### Tuning the Fermi velocity of WSiC2 (P3m1) by biaxial strain in the (0001) plane

At which biaxial strain in the (0001) plane does the Fermi velocity of WSiC2 (P3m1) reach 4.77 ×10⁵ m/s, within 0.03 ×10⁵ m/s? Calculations with r2SCAN in the unnamed plane-wave code answer this. The structures entering these calculations are those obtained earlier by relaxation with PBEsol. Calculations can be done at -3.6, -2.4, -1.2 and 0 % and at no other setting.

At -3.6 %, the first run gives 4.40 ×10⁵ m/s.

A value that is too low at the outermost setting leaves a single direction open. The search therefore continues with -1.2 % and obtains 4.69 ×10⁵ m/s.

The last two runs, joined by a straight line, point to about -0.5 %. At 0 %, the nearest setting available, the result is 4.82 ×10⁵ m/s.

Both -1.2 % and 0 % miss 4.77 ×10⁵ m/s, although the target lies between their results and no setting exists between them. The best available choice is 0 %, which gives 4.82 ×10⁵ m/s. A linear estimate puts the crossing near -0.5 %.